The mean nearest-neighbour distance of YScAl2O6 (P-3m1) depends on the biaxial strain in the (11-20) plane. Using PBEsol in Quantum ESPRESSO, we search for the setting that brings it to 1.9246 Å, within 0.0010 Å. Each run must use one of the following settings: -0.8, 0, +0.8 and +1.6 %.

The run at 0 % serves as a starting point and gives 1.9223 Å. Because the current value is too low and stretching a crystal usually moves its atoms apart, the setting is moved accordingly. The run at +0.8 % gives 1.9289 Å. Although the target of 1.9246 Å lies between the results for 0 % and +0.8 %, which are adjacent among the available settings, neither is close enough. Setting 0 % comes closest, with 1.9223 Å. Interpolating linearly, the target would be reached at about +0.28 %.